This search uses PBE0@PBE in GPAW 26.7.0 to calculate the minimum direct gap of 10 crystals that contain lithium, one at a time, until one comes to 2.12 eV within 0.20 eV. The structures used here had been relaxed beforehand with a different method, PBEsol. For every candidate, the mean atomic mass is known in advance, as the table shows.

| candidate | mean atomic mass (u) |
|---|---|
| Li4HN (I4_1/a) | 7.1 |
| Rb2LiRhCl6 (P-3m1) | 49.3 |
| RbLiS (P4/nmm) | 41.5 |
| Li5AgSO2 (P4/mmm) | 23.0 |
| CaLi2SiO4 (P3_121) | 18.3 |
| LiIn2AgTe4 (I-4) | 106.9 |
| Li4GeO4 (P-1) | 18.3 |
| LiInTe2 (I-42d) | 94.2 |
| RbLiSe (P4/nmm) | 57.1 |
| LiAsF6 (R-3) | 24.5 |

For crystals that contain lithium, earlier data suggest the mean atomic mass and the minimum direct gap mostly move in opposite directions: a higher mean atomic mass usually means a smaller minimum direct gap. This steers the search.

First up is LiInTe2, which gives 2.88 eV. The result is above the target. Moving to a higher mean atomic mass, we try LiIn2AgTe4 (106.9 u), which gives 2.23 eV. This crystal fits the target, and the search ends here.